At which strain along [001] under uniaxial stress does the density of NiPt3Si2Ge2 (Pm) come to 11.711 g/cm³, within 0.009 g/cm³? We determine this with PBEsol in GPAW. Calculations are possible at -2.4, -1.2, 0, +1.2 and +2.4 % and at no intermediate or further settings.

Our first run uses +1.2 % and returns 11.764 g/cm³. So far the result is too high, and stretching a crystal usually lowers its density. The search therefore continues with +2.4 % and obtains 11.716 g/cm³. This lies within the tolerance of the target, so the search ends.